The question for this part of the work was at what biaxial strain in the (001) plane the mean nearest-neighbour distance of Si2GeN4 (P2_1/m) comes to 1.7327 Å, within 0.0006 Å. We answered it with LDA calculations in Quantum ESPRESSO. Only the settings -1, 0, +1 and +2 % were available for runs, and no values between them have been computed.

Our starting point was 0 %, where the calculation gave 1.7374 Å. The value obtained so far was too high, and since stretching a crystal usually moves its atoms apart, the search moved to -1 %, which gave 1.7328 Å. The run at -1 % gave 1.7328 Å, which satisfies the target of 1.7327 Å. In total the search took two runs.